Calculations with PBE, carried out in VASP, are used to find the pressure at which ZrTiSi2 (Pmn2_1) has a mean nearest-neighbour distance of 2.5318 Å, to within 0.0020 Å. At settings other than 0, 2.5, 5 and 7.5 GPa, no runs could be done.

A first run is made at 0 GPa. It gives 2.5449 Å. It is known that pressure usually brings the atoms closer together. With the current value too high, the search therefore moves to 5 GPa, where the result is 2.5181 Å. A linear estimate from the last two results places the target near 2.4 GPa. The run is made at 2.5 GPa, the closest available setting, and yields 2.5310 Å. The deviation from the target is now within the tolerance, and the search is concluded.